## Tuning the minimum direct gap of SnO2 (rutile) through the biaxial strain in the (110) plane

I ask at which biaxial strain in the (110) plane the minimum direct gap of SnO2 (rutile) reaches 2.5 eV, within 0.1 eV, and answer this with LAK calculations in VASP 6.6.1. I could only run calculations at -2.4, -1.2, 0, +1.2 and +2.4 %, so the answer is restricted to these settings.

The initial run at 0 % gives a value of 1.9 eV.
Since the result is too low and one run does not indicate the direction, I add a run at -1.2 %, which gives 2.2 eV.
A straight line through the last two runs reaches the target at about -2.4 %. The nearest available setting is -2.4 %, which gives 2.5 eV.
This is close enough to 2.5 eV to meet the tolerance, and I stopped there.